# A target density of states near the Fermi level and where to find it among films with (010) faces that contain boron

Among 9 films with (010) faces that contain boron, one is sought whose density of states near the Fermi level is 1.086 states/eV per atom within 0.040 states/eV per atom. Calculations with PBE in VASP are run on one candidate after another.

Earlier calculations give the mean nearest-neighbour distance for each candidate:

| candidate | crystal structure | film | mean nearest-neighbour distance (Å) |
|---|---|---|---|
| FeNiB2(010) | Amm2 | 5.8 Å | 1.92 |
| CoNiB(010) | Ima2 | 5.0 Å | 1.98 |
| Li3Ge2B3C13(010) | – | 12 Å, Ge at the surface | 1.61 |
| B2AsN(010) | C2/m | 3.9 Å | 1.55 |
| Li3Si2B3C13(010) | – | 12 Å, Si at the surface | 1.60 |
| CoNiB2(010) | Amm2 | 5.8 Å | 1.91 |
| FeCoB2(010) | Amm2 | 8.6 Å | 1.94 |
| FeCoB(010) | Pbcm | 5.0 Å | 1.97 |
| LiBC5(010) | Amm2 | 3.8 Å | 1.46 |

We can use a trend seen before in films with (010) faces that contain boron: a larger mean nearest-neighbour distance mostly comes with a higher density of states near the Fermi level. It points to the next candidate.

We start with LiBC5(010) and get 0.171 states/eV per atom. That is too low, so next is a crystal with a larger mean nearest-neighbour distance. This is CoNiB2(010), at 1.91 Å, and it gives 0.688 states/eV per atom. The result is too low. We move to CoNiB(010), whose mean nearest-neighbour distance is larger at 1.98 Å, and get 1.073 states/eV per atom. This crystal meets the target, and we stop.